The task here is to find the pressure at which the density of SiC (zinc blende) comes to 3.241 g/cm³, within 0.004 g/cm³. We answer it by calculation with MEAM in LAMMPS 22 Jul 2025. We are restricted to the settings 0, 2, 4 and 6 GPa, since these are the only ones for which calculations can be run.

A first calculation at 6 GPa yields 3.295 g/cm³. It helps here to recall that pressure raises the density. The value obtained so far is too high, so the next run uses 2 GPa, on the side this indicates, and yields 3.242 g/cm³. The result meets the target of 3.241 g/cm³ within the tolerance, which ends the search after two runs.